## Finding the share of In replaced by Al that gives MgIn4CdS8 (F-43m) a target transverse speed of sound

We look for the share of In replaced by Al at which MgIn4CdS8 (F-43m) has a transverse speed of sound of 3.070 km/s, within 0.030 km/s, and run PET-OMAD-S calculations in UPET to find it. For this question, the data set offers runs at 25, 50, 75 and 100 % and nowhere else.

Starting at 50 %, the calculation gives 2.623 km/s. That is too low, and one run does not show which way to go, so a second run follows at 25 %. It gives 2.436 km/s. We reverse the direction and run at 75 %, which returns 2.960 km/s. The last step goes the right way but not far enough, so the next run moves on to 100 %. It gives 3.081 km/s. The result is close enough to the target, and no further run is needed.